I looked for the biaxial strain in the (001) plane at which ZrTiO4 (I-4m2) has a volume per atom of 12.84 Å³, allowing 0.02 Å³ either way, and used AM05 in SIESTA for every run. The available settings are 0, +1.5, +3 and +4.5 %. No runs are possible between or beyond these values.

I started at +4.5 %, which gave 13.31 Å³. The value so far is too high. Since stretching a crystal usually gives it more volume, I moved to +3 %, which gave 13.14 Å³. A straight line through the last two runs reaches the target at about +0.4 %. The nearest setting available is 0 %, and it gave 12.85 Å³. Since this lies within the tolerance, no further runs were needed. The search took three runs in total.